Pressure as a handle on the mean nearest-neighbour distance of Ni3PtGe4 (Cmmm)

The task is to find the pressure that brings the mean nearest-neighbour distance of Ni3PtGe4 (Cmmm) to 2.5871 Å, within 0.0010 Å, using PET-OMat-S in UPET. Our options for the calculation are 0, 2, 4 and 6 GPa. Any answer has to be one of these.

Starting with 0 GPa, the result is 2.5941 Å. Here is the reasoning. The value is too high, and pressure usually brings the atoms closer together. Following that, we pick 2 GPa and get 2.5868 Å. Here the result is inside the tolerance, and the search is done after two runs. Between the runs, an interpolation puts exactly 2.5871 Å at about 1.92 GPa.